Objective: a basal-plane thermal expansion coefficient at 300 K of 8.62 ×10⁻⁶/K ± 2.00 ×10⁻⁶/K among 13 crystals of three elements. Method: PET-OMAD-S in UPET 0.3.1, one candidate per run.

The candidates and their bulk moduli, as obtained in earlier calculations, are listed here.

| candidate | structure | bulk modulus (GPa) |
|---|---|---|
| NaLiSe | P4/nmm | 31 |
| LuCuS2 | P3m1 | 78 |
| Sc2InN3 | I4/mmm | 191 |
| LiHF2 | R-3m | 50 |
| TiSi3C4 | P3m1 | 195 |
| K2PdBr4 | P4/mmm | 12 |
| NaNbSe2 | P6_3/mmc | 65 |
| RbBiS2 | R-3m | 40 |
| Al2GaP3 | P3m1 | 81 |
| BaMg2Bi2 | P-3m1 | 32 |
| GaIn2N3 | P-3m1 | 181 |
| HgCdTe2 | P3m1 | 40 |
| MgSiO3 | R-3 | 197 |

For crystals of three elements, earlier results link a higher bulk modulus to a mostly smaller basal-plane thermal expansion coefficient at 300 K. The next candidate is chosen on that basis.

Starting with TiSi3C4, the calculated basal-plane thermal expansion coefficient at 300 K is 1.86 ×10⁻⁶/K. The result is too low. GaIn2N3, with a lower bulk modulus (181 GPa), follows and gives 15.12 ×10⁻⁶/K. A straight line through the two latest points meets the target near a bulk modulus of 188 GPa, so Sc2InN3 (191 GPa) is chosen. Result: 9.38 ×10⁻⁶/K. That matches the target of 8.62 ×10⁻⁶/K, so this crystal is the one sought. The search is complete after three runs.